Finding the biaxial strain in its plane that gives NiCl2 (single layer) a chosen maximum zone-centre phonon frequency without LO shift

Using GPAW 26.7.0 with PBEsol, runs at several values of the biaxial strain in its plane are made until the maximum zone-centre phonon frequency without LO shift of NiCl2 (single layer) is within 1 cm⁻¹ of 268 cm⁻¹. Runs are available only at the following settings: -1.2, 0, +1.2 and +2.4 %.

The search starts at +2.4 %, which gives 260 cm⁻¹. Since the first value, taken at one end of the available settings, was too low, the remaining candidates all lie on a single side. Next comes 0 %, and it gives 268 cm⁻¹. This result is close enough to the target of 268 cm⁻¹, and the search stops after two runs.